# Finding the share of N replaced by C that gives HfN (rock salt) a chosen density of states near the Fermi level

The task is to find the share of N replaced by C at which HfN (rock salt) has a density of states near the Fermi level of 0.169 states/eV per atom, to within 0.008 states/eV per atom. The calculations use PBE in CP2K. Only the following settings are available for runs: 0, 25, 50, 75 and 100 %.

Starting at 100 %, we find 0.141 states/eV per atom. An initial calculation at the limit of the range gave a value below the target. Only settings in one direction are therefore left, and 50 % follows with 0.218 states/eV per atom. A straight line through the last two runs reaches the target at about 82 %. The nearest available setting is 75 %, which gives 0.171 states/eV per atom. Since this is within the tolerance, the search is finished after three runs.